The task is to find which of 14 point defects in crystals that contain niobium has a change in volume per atom of 1.40 %, within 0.10 %. We shall calculate the change in volume per atom with r2SCAN+D3(BJ) in VASP 6.6.1, taking one candidate after another. From earlier calculations we already know the distance to the site's neighbours of each candidate:

| candidate | crystal structure | defect | mean distance to neighbours (Å) |
|---|---|---|---|
| NbWSe4 | P-6m2 | As-doped, cell of 24 atoms | 2.5314 |
| NbI2O | C2 | 25% Ta | 1.9407 |
| NbMo3Se4S4 | Pm | 12.5% Sb | 2.8577 |
| NbW3Se6S2 | P3m1 | P-doped, cell of 36 atoms | 2.4021 |
| NbWTeSe3 | P3m1 | Bi-doped, cell of 24 atoms | 2.8092 |
| NbReW2S8 | Pmm2 | Mo-doped, cell of 24 atoms | 2.4121 |
| Nb4Se3S5 | P3m1 | 20% Cl | 2.5420 |
| TiNbSe | P4/nmm | Te-doped, cell of 24 atoms | 2.8038 |
| Nb2W2SeS7 | P3m1 | 4.76% Sb | 2.9234 |
| TaNbW2Se8 | Pmm2 | Bi-doped, cell of 24 atoms | 3.0035 |
| NbMoSe4 | P-6m2 | 25% Cl | 2.5305 |
| NbMoSe2S2 | P-6m2 | W-doped, cell of 24 atoms | 2.5280 |
| Nb2CS2 | R-3m | P-doped, cell of 35 atoms | 2.5097 |
| NbWSeS3 | Cm | Te-doped, cell of 24 atoms | 2.7465 |

Earlier results for point defects in crystals that contain niobium show that those with a larger distance to the site's neighbours mostly have a larger change in volume per atom. We use this to guide our choice.

Our first calculation is for NbI2O with 25% Ta, and it gives -0.47 %. Too low. Following the rule of thumb, we move to a larger distance to the site's neighbours and try P-doped NbW3Se6S2 (2.4021 Å), which gives -0.52 %. Against the rule of thumb, P-doped NbW3Se6S2 takes us further from the target. This shows that distance to the site's neighbours is not the only thing that matters, but we continue. Since the value is too low, we look for a larger distance to the site's neighbours. Te-doped NbWSeS3 has 2.7465 Å, and its result is 1.50 %. This lies within the tolerance, so we have found our crystal after three runs.